From 10 crystals that contain hafnium, a crystal with an effective electron mass of 0.7 mₑ, within 0.1 mₑ, was sought. Each candidate was calculated individually with r2SCAN+D3(BJ)-ATM in the unnamed plane-wave code. All crystal structures had been relaxed with r2SCAN before these calculations. Values of the band gap from earlier calculations are given for all candidates in the table that follows.

```
candidate          band gap (eV)
Zr4HfO10 (R-3m)             3.90
Zr3HfO8 (C222)              4.58
HfSn3O8 (C222)              3.17
HfTiO4 (Pmc2_1)             3.18
HfSi3O8 (C222)              5.38
HfTi3O8 (C222)              2.68
ZrHf2SiO8 (R3m)             2.90
ZrHf3O8 (P1)                4.65
ZrHf2SnO8 (R3m)             3.42
MgHfIn2O6 (P-3m1)           1.94
```

The choice was guided by earlier results for crystals that contain hafnium, in which a larger band gap mostly went with a larger effective electron mass.

The first candidate was MgHfIn2O6, for which the effective electron mass came out as 0.3 mₑ. The next candidate, ZrHf2SiO8, was chosen for its larger band gap of 2.90 eV, because the previous value was too low. It gave 1.3 mₑ. A linear estimate from the two most recent results put the target near a band gap of 2.32 eV. The closest remaining candidate was HfTi3O8, with 2.68 eV, which yielded 0.7 mₑ. This matched the target of 0.7 mₑ within the tolerance, so this crystal was the one being looked for.